Which of these 10 crystals that contain silicon has an estimated Vickers hardness of 3.28 GPa, within 0.10 GPa? I calculated the estimated Vickers hardness one candidate at a time with GFN1-xTB in tblite.

We already have the volume per atom for all candidates from earlier calculations:

| candidate | structure | volume per atom (Å³) |
|---|---|---|
| Si4Ge5Sn | Imm2 | 23.9 |
| Si9Sn | I-4 | 22.7 |
| SiGe2Sn3 | P3m1 | 28.0 |
| Si2Sn | P3m1 | 25.2 |
| SiGe7Sn2C10 | C2 | 12.4 |
| Si3Sn | C2/m | 23.9 |
| Si5Ge6Sn | P3m1 | 23.9 |
| Si4Ge3C | P-43m | 19.5 |
| Si3Ge5Sn2 | Imm2 | 24.8 |
| Si3Ge5Sn4 | Cm | 26.1 |

Among crystals that contain silicon, a larger volume per atom has mostly gone with a lower estimated Vickers hardness in earlier results, so the search uses that as a guide.

I started with Si9Sn, which gives an estimated Vickers hardness of 6.56 GPa. That's too high, so next is a crystal with a larger volume per atom: SiGe2Sn3, at 28.0 Å³. It gives 3.28 GPa. This result fits, so this crystal is the answer and the search ends.